Among 13 crystals of space group R-3m, I looked for a formation energy of -3.2147 eV/atom to within 0.1000 eV/atom, calculating one candidate at a time with PBEsol in Quantum ESPRESSO.

For each candidate, the mean nearest-neighbour distance is known from earlier calculations. Here are the values.

```
candidate,mean nearest-neighbour distance (Å)
SnPb4Se3S2,2.972
Sc3Al2N5,2.136
SrCdF4,2.363
FeRu,2.569
Zr2SN,2.364
InCd2N,2.515
WMoN2,2.154
Zr2FeNi3,2.561
Hf3Nb2N5,2.220
HfTiO4,2.088
InCuI4,2.884
Li4Fe3CoS8,2.338
Zr4TiN5,2.234
```

For crystals of space group R-3m, earlier results show a clear tendency: a larger mean nearest-neighbour distance mostly comes with a higher formation energy. I let this guide the choice.

I started with Li4Fe3CoS8, which gives -0.7683 eV/atom. That is too high, so next comes a crystal with a smaller mean nearest-neighbour distance: Sc3Al2N5, with 2.136 Å. It gives -1.7433 eV/atom. The result is above the target, so I picked HfTiO4, whose mean nearest-neighbour distance is smaller at 2.088 Å. It gives -3.2160 eV/atom. That meets the target of -3.2147 eV/atom, so this crystal is the one.